The electron affinity of films that contain oxygen: looking for a target value

Which of 12 films that contain oxygen has an electron affinity of 1.4 eV, within 0.2 eV? To find out, the electron affinity was calculated for one candidate after another with PBE+D3 in SIESTA.

The band gap of each candidate is already known from earlier calculations and is listed in the table below.

```
candidate    crystal structure                    film  band gap (eV)
LaSbO4(100)               Pbcn                   8.1 Å            2.1
SnO2(100)                    –  11 Å, O at the surface            0.8
MgO(001)             rock salt                   4.2 Å            3.7
MgPbO2(100)             P4/nmm                   6.4 Å            1.3
SiO2(0001)              P3_121                   9.1 Å            3.7
CdO(110)           zinc blende                  10.9 Å            0.6
GeO2(0001)              P3_221                   9.5 Å            3.1
CdSO4(100)              Pmn2_1                  13.2 Å            2.6
ZnSnO3(100)               C2/m                  19.0 Å            0.4
In2O3(0001)               R-3c                   7.3 Å            1.6
La2O3(0001)              P-3m1                   6.2 Å            4.1
SiGeO4(100)               Cmmm                   6.1 Å            2.7
```

Among films that contain oxygen, previous results show that the electron affinity is mostly smaller where the band gap is larger, so the choice was guided by the band gap.

First, MgPbO2(100) was calculated, and the result is 3.3 eV.

The value is above the target, so the next candidate has a larger band gap. This is SiGeO4(100) (2.7 eV), which gives 5.3 eV.

The rule of thumb does not work for SiGeO4(100), whose result moved away from the target. The band gap is evidently not the whole story, and the search goes on. Since the result is too high, I moved to MgO(001), whose band gap is larger at 3.7 eV, and this gives 1.5 eV.

Since this is within the tolerance, the search ended here with the crystal that was being looked for, having needed three runs.